Which of 12 crystals that contain lithium has a band gap of 4.411 eV, to within 0.200 eV? The band gap is obtained candidate by candidate from PBE calculations in CP2K 2026.2.

The mean nearest-neighbour distance of every candidate is known from earlier calculations and is given in the following table.

\begin{tabular}{lrr}
\hline
candidate & structure & mean nearest-neighbour distance (Å) \\
\hline
CsLiWO4 & I-4 & 2.02 \\
LiCd2Pt & Heusler & 2.84 \\
Li2MgGe2Sn & R3m & 2.71 \\
NaLiSe & half-Heusler & 2.83 \\
Li2Pb & cubic Laves & 3.00 \\
KLiNb2Se6 & R32 & 2.63 \\
LiY3TeSeS3 & P-6 & 2.54 \\
Li2S & antifluorite & 2.47 \\
LiSn2As2 & R-3m & 2.77 \\
CsLi3O2 & P-3m1 & 2.07 \\
SrLi3InTe4 & P-43m & 2.89 \\
LiCSN & P6\_3mc & 1.50 \\
\hline
\end{tabular}

The choice of candidates rests on a trend seen in earlier results for crystals that contain lithium, where a larger mean nearest-neighbour distance mostly comes with a smaller band gap. The initial calculation, for KLiNb2Se6, yields 0.000 eV. Since the result is too low, LiCSN is chosen next for its smaller mean nearest-neighbour distance (1.50 Å). Its calculation yields 4.378 eV. This crystal is therefore the one sought, and the search ends.